# Finding a crystal with a set elastic constant C33 among crystals that contain palladium

The search covers 16 crystals that contain palladium. Target: an elastic constant C33 of 328.0 GPa, within 6.0 GPa. Each candidate is calculated in turn, with PET-OMat-S in UPET.

Earlier calculations give the formation energy of each candidate:

| candidate | structure | formation energy (eV/atom) |
|---|---|---|
| InPd2Sb | P4/mmm | -0.3588 |
| ScPd7As2 | I4/mmm | -0.5860 |
| Pd2RuBi3 | R-3c | -0.0575 |
| CoNi2Pd | P-6m2 | 0.0583 |
| Co2PdRuSi8 | R3m | -0.3513 |
| InAuPd2 | P4_2/mmc | -0.3806 |
| In3Au2Pd | R3m | -0.2234 |
| Fe2CoPd5 | P4/mmm | -0.0684 |
| CuPd2Sn | P-6m2 | -0.1765 |
| Y2Pd2BiSb | R3m | -1.0212 |
| ZnPd4Pb | P-6m2 | -0.2920 |
| Ni2AuPd | I-4m2 | 0.0478 |
| Au3PdSn | P3m1 | -0.1483 |
| Li2MgMnPd4 | R-3m | -0.4973 |
| Fe3Pd2Pt | P4/mmm | -0.1206 |
| FePd3 | P4/mmm | -0.0980 |

Earlier results cover crystals that contain palladium. In these, the elastic constant C33 is mostly higher where the formation energy is higher. The search uses this as a guide.

The opening candidate, Fe3Pd2Pt, yields 252.8 GPa. This undershoots. The search turns to CoNi2Pd, whose formation energy is higher at 0.0583 eV/atom. The result is 325.8 GPa. This crystal fits the requirement. No further candidates are needed.